### Tuning the minimum direct gap of Na4LiF5 (I4/mmm) by biaxial strain in the (001) plane

For Na4LiF5 (I4/mmm) I looked for the biaxial strain in the (001) plane that gives a minimum direct gap of 6.00 eV, accepting a deviation of up to 0.02 eV. The calculations were done with PBE in VASP. For this check, calculations are possible at -2, -1, 0, +1 and +2 % only, and I cannot add intermediate settings.

My first setting was 0 %, which gives 6.10 eV.

That is too high, and one run does not tell me which direction to go, so I tried +1 % next. It gives 6.00 eV.

This value is acceptable, and I stopped the search.